## The mean nearest-neighbour distance of InAlN2 (Pmn2_1) as a function of biaxial strain in the (001) plane

I looked for the biaxial strain in the (001) plane at which InAlN2 (Pmn2_1) has a mean nearest-neighbour distance of 1.93 Å, allowing 0.01 Å either way, and used PBE in VASP for every run. The settings are limited to -3, -1.5, 0, +1.5 and +3 %, so any run has to use one of them.

The search began at 0 %, with a result of 1.96 Å. At this point the result was too high. It is known that stretching a crystal usually moves its atoms apart, and that told me which side to search on. The next setting was -3 %, with a result of 1.93 Å. Since this lies within the tolerance, no further runs were needed. The search took two runs in total.